Which of 12 sheets that contain selenium has a band gap of 0.738 eV, within 0.040 eV? The band gap is calculated with PBE+D3(BJ) in SIESTA 5.4.2, one candidate at a time.

From earlier calculations we already know the mean nearest-neighbour distance of every candidate. These values are collected in the following table.

```
candidate          form  mean nearest-neighbour distance (Å)
GeSeS          4 layers                                 2.51
InSbTe2Se  single layer                                 2.95
BiSbTeSe2      2 layers                                 2.93
BiAsTe2Se      2 layers                                 2.95
Al2SeS     single layer                                 2.40
Bi3SbSe6   single layer                                 2.89
ZnBi2Se4   single layer                                 2.80
SnSe2      single layer                                 2.76
BiSbTe2Se  single layer                                 3.04
GaSe           3 layers                                 2.48
Sn3Se5S        2 layers                                 2.70
Ga2SeS         4 layers                                 2.43
```

Among sheets that contain selenium, a larger mean nearest-neighbour distance mostly goes with a smaller band gap, according to earlier results. This helps us choose the next candidate.

1. Our first choice is GaSe, which gives 1.205 eV.
2. We are above the target, so we move to Sn3Se5S, with a larger mean nearest-neighbour distance of 2.70 Å. Its result is 0.753 eV.

Since this crystal meets the target, the search is finished after two runs.